### Crystals that contain lanthanum: picking one by its formation energy

Among 11 crystals that contain lanthanum, we want the one that reaches a formation energy of -0.8106 eV/atom, within 0.1000 eV/atom. We compute the formation energy with PBE in the unnamed plane-wave code, one crystal after another.

Earlier calculations already give the mean nearest-neighbour distance of each candidate, so we list them here.

\begin{tabular}{lr}
\hline
candidate & mean nearest-neighbour distance (Å) \\
\hline
Cs2LaYZn2Te6 (C2/m) & 2.9768 \\
CsLaZr2O6 (Amm2) & 2.2128 \\
LaAl3Hg (I4mm) & 2.7733 \\
LaScO3 (I4/mcm) & 2.1595 \\
NaSr2LaTi4O12 (P-42m) & 2.0902 \\
La4InGe4Sn (P4/m) & 2.9028 \\
LaDyRu6BC3 (P-6m2) & 2.2893 \\
La2NiS4 (I4/mmm) & 2.6255 \\
LaInPt (P-62m) & 2.9747 \\
LaPd2As2 (P4/mmm) & 2.7227 \\
LaLuO3 (R-3c) & 2.2384 \\
\hline
\end{tabular}

If we look at earlier results for crystals that contain lanthanum, a larger mean nearest-neighbour distance mostly comes with a higher formation energy. We choose the next candidate with that in mind.

We start with LaAl3Hg, and its formation energy comes out at -0.3954 eV/atom. Since we're above the target, we try La2NiS4, with its smaller mean nearest-neighbour distance of 2.6255 Å. It gives -1.5087 eV/atom. A straight line through the last two results puts the target at a mean nearest-neighbour distance of about 2.7182 Å. Of the crystals left, LaPd2As2 comes nearest, at 2.7227 Å, and gives -0.8660 eV/atom. That is the one we want, so we stop the search after three runs.